The target is a volume per atom of 16.8 Å³ for CrMoS4 (P-6m2), with a tolerance of 0.1 Å³. We vary the biaxial strain in the (0001) plane and calculate each setting with SevenNet-0+D3(BJ) in SevenNet. The choice is limited to -1.2, 0, +1.2 and +2.4 %. Runs at other settings are not possible.

The search begins at 0 %, with a result of 16.3 Å³.

The result so far is too low, and stretching a crystal usually gives it more volume. On that basis the search continues with +2.4 %, which returns 16.8 Å³. With this result inside the tolerance, the search is complete. It took two runs in total.